This section determines the pressure that brings the lattice parameter a of Ag5Br4F (I4/mmm) to 8.969 Å, to within 0.020 Å, using PBEsol as implemented in VASP 6.6.1. Calculations are available only at the settings 0, 1.5, 3 and 6 GPa.

The search begins at 0 GPa, where the result is 9.124 Å. At this stage the value was too high. It is known that pressure usually shortens the lattice parameters. The search therefore turned to 3 GPa, and the result was 8.933 Å. Because one of the runs at 0 GPa and 3 GPa is above the target and the other below it, the search continues at 1.5 GPa, between them, where the result is 9.019 Å. No setting satisfies the tolerance in this case. The results for 1.5 GPa and 3 GPa, which are neighbours among the available settings, bracket the target of 8.969 Å without either coming close enough. The best of them is 3 GPa, with 8.933 Å. On a straight line between the two results, the target corresponds to about 2.4 GPa.